This part concerns Ta2B (I4/mcm). Using r2SCAN calculations in the unnamed plane-wave code, I search for the share of B replaced by C at which its volume per atom is 13.064 Å³, give or take 0.030 Å³. I can only run calculations at the following settings: 0, 25, 50, 75 and 100 %.

I started at 0 %, which gives 13.585 Å³. Since the first value, taken at one end of the available settings, was too high, the remaining candidates all lie on a single side. Next comes 25 %, and it gives 13.401 Å³. On a linear estimate through the last two runs, the target lies at about 71 %. I used 75 %, the nearest available, and obtained 13.070 Å³. With that, the target of 13.064 Å³ is met within the tolerance, after three runs in total.